For LaCuO2 (R-3m), the volume per atom depends on the biaxial strain in the (0001) plane. The search seeks a volume per atom of 17.596 Å³, within 0.050 Å³. The calculations use VASP with PBEsol+U. The possible settings are -2.4, -1.2, 0, +1.2 and +2.4 %. Values between them were not calculated.

At +1.2 %, the first result is 17.868 Å³. So far the value was too high. The search moved to −1.2 % because stretching a crystal usually gives it more volume. This run gave 17.346 Å³. A linear estimate from the last two runs puts the target near −0.1 %. The closest setting is 0 %, which gives 17.606 Å³. At 0 %, the result of 17.606 Å³ meets the target of 17.596 Å³. The search ends after three runs.